Searching crystals of four elements for a target volume per atom

Sought: a crystal among 12 crystals of four elements with a volume per atom of 31.5 Å³, to within 0.8 Å³. Calculations use PBE in GPAW, one candidate after another. The mean atomic mass of each candidate is already known:

| candidate | mean atomic mass (u) |
|---|---|
| Al3NiIrRu (P4mm) | 72.15 |
| MgPb2SeS2 (P3m1) | 96.97 |
| Mn6GaInC2 (P4/mmm) | 53.82 |
| Co2WMoO8 (P2) | 43.80 |
| KScHf2O6 (P4/mmm) | 53.70 |
| CoNiPdPt (P4mm) | 104.78 |
| Sr2ZrTiO6 (Fm-3m) | 41.03 |
| Sc2PBrCl2 (P4/mmm) | 45.28 |
| Ba2ZnMoO6 (Fm-3m) | 53.20 |
| CdCu2GeSe4 (I-42m) | 78.50 |
| ZnHg4Te4Se (I-4) | 145.71 |
| GaInBiAs (R3m) | 117.11 |

For crystals of four elements, earlier results show that the volume per atom is mostly larger when the mean atomic mass is higher, so the next candidate is chosen with that in mind.

1. The first calculation, for CoNiPdPt, gives 13.4 Å³.
2. That is too low, so a crystal with a higher mean atomic mass comes next: ZnHg4Te4Se, with 145.71 u. It gives 33.9 Å³.
3. Since the value is too high, GaInBiAs follows, with its lower mean atomic mass of 117.11 u. The result is 31.3 Å³.

It is therefore the crystal that was sought, and no further candidates need checking.